## Target mean nearest-neighbour distance among crystals of space group Cm

Sought is a crystal among 9 crystals of space group Cm whose mean nearest-neighbour distance is 2.020 Å (within 0.020 Å). Candidates are calculated one after the other with HSE06, using the unnamed plane-wave code. Known values of mean atomic mass for all candidates are given in the following table.

```
candidate   mean atomic mass (u)
Si2GeSn3N8                    43
SiGe2Sn3N8                    46
SiGe3C4                       37
Ga4SbAs3                      78
GeSiC2                        31
In6Bi2Sb3P                   125
In6Sb3PN2                     93
Li3AlGa2O6                    24
GaIn2AsP2                     73
```

The candidates were chosen with the help of a trend seen in earlier results for crystals of space group Cm: where the mean atomic mass is higher, the mean nearest-neighbour distance is mostly larger as well.

1. The search is started with Si2GeSn3N8. Its mean nearest-neighbour distance is found to be 1.907 Å.
2. With the result below the target, SiGe2Sn3N8 is calculated next, as its mean atomic mass of 46 u is higher. This yields 1.953 Å.
3. Too low a value is found, so the search moves to a higher mean atomic mass. For GaIn2AsP2, with 73 u, 2.454 Å is obtained.

Search outcome: no match. According to the guiding rule and the values computed so far, the wanted crystal should have a mean atomic mass in the range 46 u to 73 u. No candidate left untested falls within this range. The closest value, 1.953 Å, was given by SiGe2Sn3N8.